# The mean nearest-neighbour distance of YMg (CsCl type) as a function of thickness of a film with (110) faces, with a search for a target value

At which thickness of a film with (110) faces does the mean nearest-neighbour distance of YMg (CsCl type) reach 3.2520 Å, within 0.0009 Å? I answer this with PBE calculations in GPAW. I could only run the calculations at 8.1, 10.8, 13.4 and 16.1 Å.

The run at 8.1 Å comes first and gives 3.2408 Å. The first run uses the setting at one end of the range and gives a value that is too low. Only settings on one side remain, so 10.8 Å comes next. It gives 3.2486 Å.

The last step helped but not enough, so I go on to 13.4 Å, which gives 3.2524 Å. It meets the target of 3.2520 Å within the tolerance, so I made no further runs.